### Sifting through crystals that contain hafnium in pursuit of a given formation energy

Among 13 crystals that contain hafnium, is there one whose formation energy comes to -2.773 eV/atom, within 0.090 eV/atom? The formation energy of each candidate is worked out in turn, using PBE in VASP.

The candidates and their known values of mean atomic mass are these:

```
candidate	mean atomic mass (u)
HfTa2NiO8 (P2)	60.6
Hf2Ti2WN5 (Imm2)	70.7
Hf2PtWSi4 (Pm)	106.0
HfAl2CdO6 (P-3m1)	44.1
ScHfRu2 (P4/mmm)	106.4
HfGe3O8 (Cmmm)	43.7
HfTi2SnO8 (P2)	43.4
HfTiSi2 (Pmmn)	70.6
Zr4Hf3Ge (Pmm2)	121.6
HfNb3N4 (Imm2)	64.2
Hf2Ti2MoN5 (R3m)	61.9
Hf2NCl (P-6m2)	101.6
ZrHfPb2O6 (Amm2)	78.0
```

Previous results for crystals that contain hafnium suggest a useful rule: where the mean atomic mass is higher, the formation energy is mostly higher too. The search makes use of this.

The first candidate is ZrHfPb2O6, with a formation energy of -2.542 eV/atom. To bring the value down, the next choice has a lower mean atomic mass: Hf2Ti2WN5, at 70.7 u, giving -1.359 eV/atom. The result for Hf2Ti2WN5 moved away from the target, against the rule of thumb, so the mean atomic mass is not all that counts. The search goes on. To bring the value down, the next choice has a lower mean atomic mass: HfTi2SnO8, at 43.4 u, giving -2.804 eV/atom. That settles it: this is the crystal that meets the target of -2.773 eV/atom.